## Solving for biaxial strain in the (0001) plane: the in-plane stress of Si7C3 (R3m)

Which biaxial strain in the (0001) plane yields an in-plane stress of 2.028 GPa (within 0.400 GPa) for Si7C3 (R3m)? We answer with MEAM calculations in LAMMPS. Only -1.5, -0.75, +0.75 and +1.5 % are available as settings for the runs.

We start at −0.75 % and obtain −2.135 GPa. We know that more stretching needs more tensile stress. With the current value too low, this points to +1.5 %, which yields 3.911 GPa. The linear estimate from the last two runs points to about +0.80 %. We run at +0.75 %, the closest available setting, and obtain 1.948 GPa. That is close enough to the target 2.028 GPa, and the search ends. It takes three runs in total.